The goal is to find, among 8 crystals of space group P3m1, a crystal with an isotopically pure lattice thermal conductivity at 300 K of 90.23 W/(m K). A deviation of 2.00 W/(m K) is accepted. The isotopically pure lattice thermal conductivity at 300 K of each candidate is computed separately with PET-OMat-S in UPET. Below, the candidates are listed with their known mean atomic mass.

```
candidate    mean atomic mass (u)
Al3GaIn2Sb6                  92.6
Al3GaIn2N6                   38.7
AlGaBAs3                     55.4
GaInBP3                      48.0
Al3GaIn2P6                   47.2
Mg2ZnCdSe4                   67.8
Al5InN6                      27.8
Al3GaIn2As6                  69.2
```

The choice of candidates follows a trend seen in earlier results for crystals of space group P3m1. In these, a higher mean atomic mass usually comes with a lower isotopically pure lattice thermal conductivity at 300 K. The search begins with Al3GaIn2Sb6, which gives an isotopically pure lattice thermal conductivity at 300 K of 9.34 W/(m K). Too low, so we move to a lower mean atomic mass. The candidate is Al3GaIn2N6, at 38.7 u. The calculation yields 62.51 W/(m K). The value is below the target. The next candidate needs a lower mean atomic mass. Al5InN6 has 27.8 u and gives 89.86 W/(m K). This crystal meets the requirement. The search ends after three runs.